For SnPb4Se5 (R-3m), the biaxial strain in the (0001) plane is varied until the volume per atom comes to 27.874 Å³ within 0.030 Å³, with each run calculated by PBEsol in VASP. We can run the calculations at -1, -0.5, 0, +0.5 and +1 %, and at no other settings.

At −1 %, the first result is 27.725 Å³.

Our value at this stage is too low, and stretching a crystal usually gives it more volume. The next setting is therefore 0 %, with a result of 27.987 Å³.

A straight line through the last two runs reaches the target at about −0.43 %. The nearest available setting is −0.5 %, which gives 27.856 Å³.

With this result inside the tolerance, no further runs are needed.